## On the strain along [0001] under uniaxial stress at which Zn4Hg4SeS7 (P3m1) attains a set mean nearest-neighbour distance

The strain along [0001] under uniaxial stress is to be found at which Zn4Hg4SeS7 (P3m1) has a mean nearest-neighbour distance of 2.434 Å, within 0.001 Å. Calculations are done with PBE in the unnamed plane-wave code. The available settings are limited to -4.5, -3, -1.5 and 0 %.

A first run at 0 % gives 2.452 Å. The value so far is too high. Since stretching a crystal usually moves its atoms apart, −3 % was run next. It gave 2.439 Å.

A linear estimate from the last two runs puts the target near −4.2 %. The closest setting available is −4.5 %, which gives 2.434 Å. The target of 2.434 Å is met within the tolerance. The search is complete after three runs.